I wanted to know at which pressure the maximum zone-centre phonon frequency without LO shift of LaYO3 (P3m1) reaches 505 cm⁻¹, within 3 cm⁻¹. I answered this with calculations using PBEsol in VASP 6.6.1. The answer has to come from runs at 0, 5, 10 and 20 GPa, as I cannot run at any other setting.

At 20 GPa, the first run gives 546 cm⁻¹. At the extreme setting used first, the result was too high. I therefore turned to the remaining side and ran 5 GPa, which gives 507 cm⁻¹. That result lies close enough to the target of 505 cm⁻¹, and the search stops after two runs.